## Searching among sheets that contain germanium for a given electron affinity

Among 14 sheets that contain germanium, one is sought whose electron affinity equals 3.535 eV to within 0.100 eV. Candidates are calculated one by one with HSE06 in VASP 6.6.1. All structures had been relaxed with PBE before these calculations. The band gap of each candidate is known from earlier calculations and is listed below.

| candidate | band gap (eV) |
|---|---|
| GeC | 2.8 |
| Ge6Sn2Se5S3 | 1.5 |
| CrMoGe2Te6 | 0.9 |
| GeSnS2 | 2.3 |
| GeBiSbSe4 | 1.2 |
| GeBiSbS4 | 1.5 |
| GeSe2 | 1.5 |
| Sc2GeTe4 | 1.5 |
| GeAs | 2.1 |
| GeSnSe4 | 0.9 |
| GeSn2Se6 | 1.1 |
| Ge4SeS3 | 2.1 |
| Zn3GeTeSe2S | 2.1 |
| GeSn2S6 | 2.1 |

In earlier results for sheets that contain germanium, the band gap and the electron affinity mostly move in opposite directions: a larger band gap comes with a smaller electron affinity. The search uses this.

The first candidate is CrMoGe2Te6. Its electron affinity comes out as 4.579 eV. To bring the value down, a candidate with a larger band gap is taken: Ge6Sn2Se5S3, at 1.5 eV. The result is 3.509 eV. The result matches the target of 3.535 eV within the tolerance. This crystal is the one looked for.